Among 9 crystals of space group P3m1, we search for one with a Debye temperature of 458.3 K, within 10.0 K, calculating each candidate in turn with PET-OMAD-S in UPET. The following table gives the known mean atomic mass of each candidate.

| candidate | mean atomic mass (u) |
|---|---|
| Zn3CdO4 | 46.57 |
| SrAlSiH | 35.92 |
| SiC7 | 14.02 |
| CaMgCdSb2 | 84.06 |
| ZrTa3Nb4N8 | 69.86 |
| Al3BAs2P2 | 37.94 |
| MgZnSeS | 50.18 |
| Al3Sb2As | 66.56 |
| AlWAsC | 74.44 |

Earlier data on crystals of space group P3m1 suggest that the mean atomic mass and the Debye temperature move apart: a higher mean atomic mass mostly comes with a lower Debye temperature. The choice of candidates follows this. The first candidate is Al3Sb2As, and its Debye temperature comes out at 296.0 K. The result falls short. The next candidate, MgZnSeS, has a lower mean atomic mass of 50.18 u and yields 285.0 K. The value for MgZnSeS moves the wrong way. Other factors besides the mean atomic mass are at work, so we keep searching. To raise the value, we try Al3BAs2P2, with a mean atomic mass of 37.94 u, which is lower. It returns 453.9 K. This is the crystal the search is after, found after three runs.